### Selecting from crystals with the wurtzite structure by minimum direct gap

Exercise: which of 15 crystals with the wurtzite structure has a minimum direct gap of 1.83 eV, within 0.30 eV? The minimum direct gap is calculated one candidate at a time with PBE in CP2K. Earlier calculations give the following values of volume per atom for the candidates.

| candidate | volume per atom (Å³) |
|---|---|
| LiF | 10.57 |
| LiCl | 20.89 |
| CdSe | 30.03 |
| BN | 5.98 |
| InP | 26.64 |
| CuBr | 24.09 |
| AlAs | 23.59 |
| GaP | 21.03 |
| BP | 11.77 |
| LiI | 33.56 |
| ZnS | 20.30 |
| AgCl | 28.02 |
| SiSn | 28.23 |
| GeC | 12.35 |
| AlP | 20.91 |

Among crystals with the wurtzite structure, a larger volume per atom mostly goes with a smaller minimum direct gap, according to earlier results. The search uses this rule. For AlP, the first candidate, the calculation gives 2.37 eV. This result is too high. A crystal with a larger volume per atom is tried next. That is AlAs, with a volume per atom of 23.59 Å³. It gives 1.68 eV. Since this agrees with the target 1.83 eV, the crystal sought has been found.